The thickness of a film with (001) faces at which the surface energy of Ni (fcc) reaches 1.945 J/m², within 0.001 J/m², was sought by calculations at the SevenNet-0 level with SevenNet. Runs are available at 3.5, 8.8, 14.1 and 19.3 Å only.

A first calculation was made at 3.5 Å, yielding 2.136 J/m². A value above the target was obtained in the first run, which used a setting at one end of the range. The search is therefore continued on the one remaining side, with 8.8 Å. The result is 1.982 J/m². The previous change proved too small. Proceeding in the same direction, a run at 19.3 Å was carried out and yielded 1.945 J/m². The tolerance is met, and the search is concluded with three runs in total.

The following table lists every run in the sequence in which it was carried out.

| thickness (Å) | surface energy (J/m²) |
|---|---|
| 3.5 | 2.136 |
| 8.8 | 1.982 |
| 19.3 | 1.945 |